At which biaxial strain in the (100) plane does the in-plane stress of SnPb2O4 (P4_2/mbc) come to -0.262 GPa, within 0.100 GPa? Calculations with CHGNet 0.3.0, run in the chgnet package, are used to settle this. The available settings are -2.4, -1.2, +1.2 and +2.4 %, and runs at any other setting are not possible.

The initial run is made at -2.4 % and returns -0.979 GPa. It is known that more stretching needs more tensile stress. With the value so far too low, the workflow continues on the side this indicates and calculates +1.2 %, which yields 0.439 GPa. A linear estimate based on the last two runs gives about -0.6 %, and the run at the nearest available setting, -1.2 %, results in -0.321 GPa. This meets the target within the allowed tolerance, and the search ends with three runs in total.

The following table gathers the runs from the preceding steps, kept in the order in which they were made.

\begin{tabular}{lr}
\hline
strain (\%) & in-plane stress (GPa) \\
\hline
-2.4 & -0.979 \\
1.2 & 0.439 \\
-1.2 & -0.321 \\
\hline
\end{tabular}